This page tracks a search for the strain along a shortest lattice vector under uniaxial stress that brings the ionisation energy of Pt3SnSe6S2 (single layer) to 5.33 eV within 0.01 eV, with each run done in VASP at the PBE level. The settings open to us are -1.6, -0.8, 0, +0.8 and +1.6 %, and no runs are possible in between.

At 0 %, the first calculation yields 5.45 eV. That is above the target. To see which way the value moves, we also ran at +0.8 % and obtained 5.51 eV. A linear estimate based on the last two runs suggests about −1.60 %, so the next run is at −1.6 %, which comes out at 5.33 eV. With that, the result sits within the tolerance of the target, and the search closes after three runs.